This section searches for the biaxial strain in the (001) plane that brings the mean nearest-neighbour distance of BaAl2In2 (Imm2) to 2.933 Å, within 0.001 Å. All runs use PBEsol in SIESTA. The calculations are possible at 0, +1.2, +2.4 and +3.6 % and at no other setting.

We begin with a run at 0 %, which gives 2.913 Å. So far the result is too low. We know that stretching a crystal usually moves its atoms apart. This points to +2.4 %, which yields 2.933 Å. The result falls within the tolerance, so no further run is needed.